**Search among crystals that contain tin for a set linear thermal expansion coefficient at 300 K**

Goal: among 9 crystals that contain tin, find one with a linear thermal expansion coefficient at 300 K of 2.44 ×10⁻⁶/K (tolerance 0.50 ×10⁻⁶/K). Each candidate is calculated separately in VASP at the PBEsol level. From previous calculations, the Debye temperature of each candidate is listed below.

| candidate | elastic Debye temperature (K) |
|---|---|
| Si3Sn (P-3m1) | 393 |
| PtSn (NiAs type) | 236 |
| Cd3SnS4 (P4/mmm) | 293 |
| SnSO (P2_13) | 243 |
| SnPbTeSe (R3m) | 213 |
| PtSnO4 (P2/m) | 463 |
| Sn3TeSe2 (P-3m1) | 239 |
| KSnAs (P6_3mc) | 212 |
| ZrPdSn (half-Heusler) | 328 |

Choice of candidate uses a trend from earlier results: among crystals that contain tin, those with a higher Debye temperature mostly have a smaller linear thermal expansion coefficient at 300 K.

For PtSn, taken first, the linear thermal expansion coefficient at 300 K is 9.40 ×10⁻⁶/K.

The result is above target. Next comes ZrPdSn, whose Debye temperature is higher at 328 K, and it gives 7.77 ×10⁻⁶/K.

To bring the value down, Si3Sn is chosen (Debye temperature 393 K, higher). Result: 2.60 ×10⁻⁶/K.

Match found. The search ends with this crystal.